We are looking for a crystal among 9 crystals of space group Pmm2 that contain nitrogen whose longitudinal speed of sound is 6.1 km/s, give or take 0.1 km/s. Each candidate is calculated separately with SevenNet-0 in SevenNet. For each candidate, the volume per atom is known from previous calculations:

| candidate | volume per atom (Å³) |
|---|---|
| WMoSiN | 13.205 |
| ZrHfMo2N4 | 11.098 |
| HfTiMo2N4 | 10.501 |
| VWSiN | 12.537 |
| HfMoN2 | 10.872 |
| TiMoN2 | 10.003 |
| Ti2TaNbN4 | 10.257 |
| ZrMoN2 | 11.155 |
| Zr2TaNbN4 | 11.523 |

Among crystals of space group Pmm2 that contain nitrogen, a larger volume per atom mostly goes with a lower longitudinal speed of sound, according to earlier results. That helps us decide which candidate to try. The search begins with TiMoN2. Its longitudinal speed of sound is 8.7 km/s. To bring the result down, we choose VWSiN, whose volume per atom of 12.537 Å³ is larger. Its result is 6.1 km/s. That matches the target within the tolerance, and the search ends with this crystal.